A crystal with a band gap of 3.13 eV, within 0.20 eV, is sought among 9 crystals of space group P4_2/mnm. One candidate at a time is calculated with GLLB-SC in GPAW. Before these calculations, the structures were relaxed with r2SCAN. For all candidates, the mean atomic mass is known in advance, as listed below.

```json
[
  {"candidate": "AlSb", "mean atomic mass (u)": 74.37},
  {"candidate": "GaN", "mean atomic mass (u)": 41.87},
  {"candidate": "MgO", "mean atomic mass (u)": 20.15},
  {"candidate": "Ga3Os", "mean atomic mass (u)": 99.85},
  {"candidate": "AlP", "mean atomic mass (u)": 28.98},
  {"candidate": "ZnS", "mean atomic mass (u)": 48.72},
  {"candidate": "Ga3Ru", "mean atomic mass (u)": 77.56},
  {"candidate": "AlN", "mean atomic mass (u)": 20.49},
  {"candidate": "AlAs", "mean atomic mass (u)": 50.95}
]
```

We rely on a trend found in earlier results for crystals of space group P4_2/mnm. A higher mean atomic mass there mostly comes with a smaller band gap. This trend informs which candidate to try.

1. The search starts with AlAs, which gives 2.56 eV.
2. Too low a result calls for a lower mean atomic mass. The candidate GaN, at 41.87 u, gives 3.23 eV.

This value is within the tolerance. The search ends with this crystal, after two runs.